# A screen of crystals of space group R-3m for a desired minimum direct gap

Calculations with vdW-DF-cx in VASP are used to search 12 crystals of space group R-3m for one whose minimum direct gap comes to 4.1 eV, allowing a deviation of 0.1 eV, with one candidate calculated at a time.

Each candidate's mean atomic mass is available beforehand and is given in the following table.

| candidate | mean atomic mass (u) |
|---|---|
| CdI2 | 122 |
| ScAuO2 | 68 |
| YCuO2 | 46 |
| InAlN2 | 42 |
| Hf5SiN8 | 74 |
| KN3 | 20 |
| LiSbTe2 | 96 |
| CuRhO2 | 50 |
| CdCl2 | 61 |
| SiGe5N8 | 36 |
| Li2HCl | 13 |
| InCuO2 | 53 |

Among crystals of space group R-3m, a higher mean atomic mass has mostly gone together with a smaller minimum direct gap in earlier results, which provides a guide for the search. The search opens with SiGe5N8, for which the minimum direct gap comes to 2.1 eV. The result is too low, so a candidate with a lower mean atomic mass is needed, and Li2HCl, at 13 u, gives 4.1 eV. This crystal is therefore the one that was sought, and the search ends here.